### Locating the strain along [010] under uniaxial stress that yields the required density in TaMo5 (P2/m)

At which strain along [010] under uniaxial stress does the density of TaMo5 (P2/m) come to 11.25 g/cm³, within 0.01 g/cm³? Calculations with SevenNet-l3i5, run in SevenNet, are used to find out. Calculations are available only at -1.5, 0, +1.5 and +3 %.

The first run, at 0 %, gives 11.28 g/cm³. At this stage the result is too high. It is known that stretching a crystal usually lowers its density, so the search moved to +3 %, which gave 11.21 g/cm³. On a linear estimate from the two latest runs, the target lies near +1.3 %. The nearest setting is +1.5 %, giving 11.25 g/cm³. This meets the target within the tolerance, so the search is complete after three runs.

The table below gives every run, in chronological order.

| strain (%) | density (g/cm³) |
|---|---|
| 0 | 11.28 |
| 3 | 11.21 |
| 1.5 | 11.25 |